### Screening crystals of space group I-4m2 by formation energy

Among 12 crystals of space group I-4m2, one with a formation energy of -0.692 eV/atom to within 0.030 eV/atom is sought. Each candidate in turn is calculated with PBEsol in VASP. From earlier calculations, the mean nearest-neighbour distances of the candidates are as follows.

| candidate | mean nearest-neighbour distance (Å) |
|---|---|
| Zr2HfAlN4 | 2.132 |
| PrMnCoSi2 | 2.429 |
| Al2InAs3 | 2.493 |
| TaCoNiSi2 | 2.327 |
| Zn5Se4S | 2.409 |
| Ga2InSbP2 | 2.466 |
| ZrTi2WC4 | 2.175 |
| MnTeO | 2.161 |
| HfNiRuSi2 | 2.422 |
| ZnPb2Te3 | 2.882 |
| CdHg4Se5 | 2.654 |
| Ga3In2As5 | 2.500 |

For crystals of space group I-4m2, previous results indicate that the formation energy is mostly higher where the mean nearest-neighbour distance is larger. The search uses this to select candidates. The search starts with Ga2InSbP2, which gives -0.191 eV/atom. To bring the value down, a crystal with a smaller mean nearest-neighbour distance is needed. ZrTi2WC4, with 2.175 Å, gives -0.689 eV/atom. The result agrees with -0.692 eV/atom within the tolerance, which identifies this crystal as the one sought.